### Locating a chosen band gap within films that contain gallium

The aim of this search is a band gap of 1.226 eV within 0.090 eV among 10 films that contain gallium. The band gap of each candidate was calculated individually with PBEsol in VASP 6.6.1. Earlier calculations provide the mean nearest-neighbour distance for each candidate, as listed in the following table.

```
candidate            crystal structure                     film  mean nearest-neighbour distance (Å)
Ga2O3(100)                        C2/m                   17.9 Å                                 1.87
GaNi2Bi(010)                    Pmc2_1                    6.0 Å                                 2.42
Al16Ga2In3(100)                      –  14 Å, Ga at the surface                                 2.79
ScAlGaN3(110)                     I4mm                    4.3 Å                                 2.03
NbGaO4(110)                       C2/m                   10.8 Å                                 1.87
AlGa2In2P5(010)                     Cm                    4.0 Å                                 2.33
Ga2In3Sb2As3(11-20)                R3m                    6.5 Å                                 2.58
AlGaInP3(11-20)                   P3m1                    7.9 Å                                 2.37
Ga2AsP(11-20)                      R3m                    3.9 Å                                 2.32
Sc2GaPd2Sb(110)                      –   9 Å, Ga at the surface                                 2.59
```

Among films that contain gallium, a larger mean nearest-neighbour distance has mostly gone with a smaller band gap in earlier results, and I chose candidates accordingly.

The first candidate is Ga2In3Sb2As3(11-20), whose band gap comes out as 0.198 eV.

Because this is too low, I picked AlGa2In2P5(010) next, with a smaller mean nearest-neighbour distance (2.33 Å). The calculation yields 1.838 eV.

A linear estimate from the last two points gives a mean nearest-neighbour distance of about 2.42 Å, so I chose GaNi2Bi(010), whose mean nearest-neighbour distance of 2.42 Å is the nearest among the remaining candidates. This gives 0.000 eV.

Drawing a straight line through the two most recent results gives a mean nearest-neighbour distance of roughly 2.36 Å. I therefore calculated AlGaInP3(11-20) (2.37 Å), the nearest candidate left, and obtained 1.267 eV.

The search therefore ends here, with this crystal as the one sought.